Finding a target minimum optical phonon frequency among crystals with the fluorite structure that contain hydrogen

This search covers 10 crystals with the fluorite structure that contain hydrogen. The target is a minimum optical phonon frequency of 781.30 cm⁻¹, within 20.00 cm⁻¹. We run r2SCAN in VASP for one candidate at a time.

Here is the mean nearest-neighbour distance for each candidate, taken from earlier calculations.

```
candidate  mean nearest-neighbour distance (Å)
TaH2                                     1.955
TiH2                                     1.910
SmH2                                     2.400
ScH2                                     2.066
YH2                                      2.251
SrH2                                     2.537
VH2                                      1.815
LaH2                                     2.451
AcH2                                     2.561
BaH2                                     2.740
```

Which candidate comes next? For crystals with the fluorite structure that contain hydrogen, earlier results help. A larger mean nearest-neighbour distance there mostly means a lower minimum optical phonon frequency.

1. For SrH2, the first candidate, the minimum optical phonon frequency is 625.14 cm⁻¹.
2. The result is too low. Next comes a crystal with a smaller mean nearest-neighbour distance. We take YH2 (2.251 Å) and get 927.04 cm⁻¹.
3. From the last two points, a straight line suggests a mean nearest-neighbour distance near 2.389 Å. We take SmH2, which has 2.400 Å. The result is 777.15 cm⁻¹.

So this crystal is the one we wanted. We stop.